# Crystals that contain niobium screened for a given density

This search went through 11 crystals that contain niobium to find one with a density of 12.509 g/cm³, within 0.200 g/cm³, with the density obtained for each candidate in turn from PET-MAD-S 1.6 calculations in UPET.

The following table lists the mean atomic mass, already known for each candidate.

\begin{tabular}{lrr}
\hline
candidate & structure & mean atomic mass (u) \\
\hline
Nb2WMo & Pmm2 & 116.4 \\
Zr2Ti2NbWN6 & P3m1 & 53.2 \\
NbAs2 & Pa-3 & 80.9 \\
Nb3W2 & Fmmm & 129.3 \\
NbWPC & Pmma & 79.9 \\
TaNbRu2 & P4mm & 119.0 \\
TiNbN2 & P-3m1 & 42.2 \\
ZrNbN2 & Fd-3m & 53.0 \\
ZrTa2Nb3N6 & Cm & 68.0 \\
Hf2NbVN4 & Cm & 69.6 \\
Nb2Si2CN & P4mm & 44.7 \\
\hline
\end{tabular}

The choice of the next candidate followed earlier results for crystals that contain niobium, in which a higher mean atomic mass was mostly accompanied by a higher density.

The search began with ZrTa2Nb3N6. Its density was calculated as 10.398 g/cm³.

That was too low, so a crystal with a higher mean atomic mass came next: NbAs2, whose mean atomic mass was 80.9 u. It gave 6.255 g/cm³.

Against expectation from the rule of thumb, the value for NbAs2 moved away from the target, so other factors besides mean atomic mass played a part. The search was continued. Because the last result was too low, Nb3W2, with a higher mean atomic mass of 129.3 u, was calculated next and gave 12.435 g/cm³.

That result matched 12.509 g/cm³ within the tolerance, so the search stopped after three runs.